# Selection of a crystal with a target mean nearest-neighbour distance from crystals of space group Cmcm

The aim is to identify which of 11 crystals of space group Cmcm has a mean nearest-neighbour distance of 2.60 Å within 0.06 Å. Candidates are calculated one after another with HSE06 in VASP 6.6.1. The mean atomic mass of each candidate is already known and is listed in the following table.

| candidate | mean atomic mass (u) |
|---|---|
| MgGeO3 | 28.99 |
| SnS | 75.38 |
| SrNiO2 | 44.58 |
| CsCaI3 | 110.74 |
| CsBaI3 | 130.19 |
| Ag2Te | 114.45 |
| BaNiO2 | 57.01 |
| MgSnO3 | 38.20 |
| Ba2ZrTiO6 | 50.97 |
| CsPbI3 | 144.16 |
| MgSiO3 | 20.08 |

For crystals of space group Cmcm, it is known from earlier results that a higher mean atomic mass is mostly accompanied by a larger mean nearest-neighbour distance. This trend is used to select the next candidate.

The search starts with Ba2ZrTiO6, which gives 2.17 Å. This result is below the target, so a crystal with a higher mean atomic mass is taken next: SnS, whose mean atomic mass is 75.38 u. It gives 2.56 Å. This is within the tolerance around the target of 2.60 Å, so this crystal is the one sought. The search is ended after two runs.